Aim: among 12 crystals of space group R3m, find one with a minimum direct gap of 1.305 eV, within 0.100 eV. Candidates are calculated one by one with PBE0@PBE in GPAW. Before these calculations, the crystal structures had been relaxed with PBE+D3(BJ).

The table gives the known mean atomic mass for every candidate.

| candidate | mean atomic mass (u) |
|---|---|
| CaMgPBr | 43.8 |
| ZnSnSe2 | 85.5 |
| Bi2TeSeS | 131.3 |
| WTeSe | 130.1 |
| AlGaO3 | 28.9 |
| Mg2PCl | 28.8 |
| CdSnS2 | 73.8 |
| Mg2PBr | 39.9 |
| Ga2TeSe | 86.5 |
| Al2TeSe | 65.1 |
| Sb2Te2S | 106.2 |
| LiPNF | 17.7 |

Since a higher mean atomic mass has mostly meant a smaller minimum direct gap for crystals of space group R3m in earlier results, the next candidate is picked by its mean atomic mass.

The search starts with LiPNF, which gives 4.171 eV. The result is too high. Next comes Sb2Te2S, whose mean atomic mass is higher (106.2 u). It gives 1.086 eV. Linear estimate: a mean atomic mass of about 99.9 u. Nearest remaining candidate Ga2TeSe (86.5 u), result 1.308 eV. This is the crystal that was wanted, and the search ends.